## Finding the biaxial strain in the (010) plane that gives Al3GaO6 (Cm) the wanted minimum direct gap

We look for the biaxial strain in the (010) plane that gives Al3GaO6 (Cm) a minimum direct gap of 4.342 eV, within 0.010 eV. Each run is an LDA calculation in VASP. Structure relaxation was a separate step. It used another method, PBEsol. Pick the setting from this list: -4.5, -3, -1.5 and 0 %. Other values cannot be run.

The search starts at -1.5 %, with a result of 4.244 eV. This falls short of the target. One point is not enough to choose a direction. At 0 % we get 4.100 eV. We draw a straight line through the last two results. It meets the target at about -2.5 %. We run at -3 %, the closest setting we have, and get 4.346 eV. This is within the tolerance, so the search ends.